**Finding the strain along [010] under uniaxial stress at which Al4AsP3 (Cm) reaches a wanted band gap**

Using GPAW with revPBE, we search for the strain along [010] under uniaxial stress at which the band gap of Al4AsP3 (Cm) equals 1.15 eV, allowing 0.02 eV. The geometries used here come from earlier relaxations with r2SCAN. Runs can be performed at -3.6, -2.4, -1.2 and 0 %, but not at any intermediate setting.

A first run at 0 % gives 1.52 eV. Starting from an extreme setting, the first result came out too high. This leaves the settings on one side only, and the next run, with -2.4 %, yields 1.28 eV. Drawing a straight line through the latest two points puts the target near -3.7 %. At -3.6 %, the closest setting, the result is 1.15 eV. This is within the tolerance, so the search ends here after three runs.